The task is to find, among 9 crystals with the cubic Laves structure, one with a Young's modulus of 19.9 GPa to within 4.0 GPa. Candidates are calculated one by one with MACE-MPA-0 in MACE 0.3.16.

Earlier calculations give the volume per atom of every candidate, as set out in the following table.

```
candidate  volume per atom (Å³)
Mg2Hf                     21.48
HfZn2                     16.43
ThPt2                     19.99
ZrCo2                     13.89
ZrZn2                     16.69
LiAg2                     20.30
TiZn2                     15.09
TiNi2                     12.67
NaBi2                     34.11
```

Earlier results for crystals with the cubic Laves structure show that those with a larger volume per atom mostly have a lower Young's modulus. This guides the choice of candidate.

1. Starting with LiAg2, one obtains 55.7 GPa.
2. With the result above the target, Mg2Hf follows, having a volume per atom of 21.48 Å³, which is larger. Its result is 97.0 GPa.
3. With Mg2Hf, the search moves away from the target despite the rule of thumb, indicating that more than the volume per atom matters. With the result above the target, NaBi2 follows, having a volume per atom of 34.11 Å³, which is larger. Its result is 19.9 GPa.

That result is within the tolerance, and this crystal is therefore the one sought.